A target band gap of 0.917 eV for Al3Sb2As (Imm2), within 0.005 eV, is approached by varying the biaxial strain in the (001) plane, with each run computed using LDA in VASP 6.6.1. Only the settings 0, +0.8, +1.6 and +2.4 % were accessible to the calculations.

At 0 %, a value of 0.934 eV is obtained. The value from the first run at an extreme setting was found to be too high, which left settings on one side only. +1.6 % was taken next and gave 0.915 eV. The tolerance is therefore satisfied, and the search was completed after two runs.